We want to find the biaxial strain in the (0001) plane at which SiGe (wurtzite) has a volume per atom of 21.40 Å³, give or take 0.07 Å³. To find it, we run PBEsol calculations in VASP. The available settings are limited to 0, +1, +2 and +3 %.

Starting at 0 %, the result is 21.20 Å³. Our current value is too low, and stretching a crystal usually gives it more volume. The search therefore moves to +1 %, which gives 21.57 Å³. No setting reaches the target. The settings 0 % and +1 % are neighbours, and the target of 21.40 Å³ lies between their results, but neither result is within the tolerance. The closer one is +1 %, with 21.57 Å³. A straight line between the two results would reach the target at about +0.5 %.